## Search over share of Ta replaced by V for a chosen density of states near the Fermi level of TaB (Cmcm)

Which share of Ta replaced by V brings the density of states near the Fermi level of TaB (Cmcm) to 0.258 states/eV per atom, give or take 0.004 states/eV per atom? The answer comes from r2SCAN calculations in VASP 6.6.1. No values are stored for settings other than 0, 25, 50, 75 and 100 %.

Starting at 25 % gives a value of 0.247 states/eV per atom.

This is too low, and one run does not show which way to go, so a second run follows at 75 %. It gives 0.301 states/eV per atom.

Results at 25 % and 75 % lie on either side of the target, so 50 %, lying between them, is next. It gives 0.266 states/eV per atom.

Although the target of 0.258 states/eV per atom lies between the results for 25 % and 50 %, no available setting reaches it within the tolerance. These two settings are neighbours. The closest result belongs to 50 %, at 0.266 states/eV per atom, and interpolating linearly gives about 39 % for the target.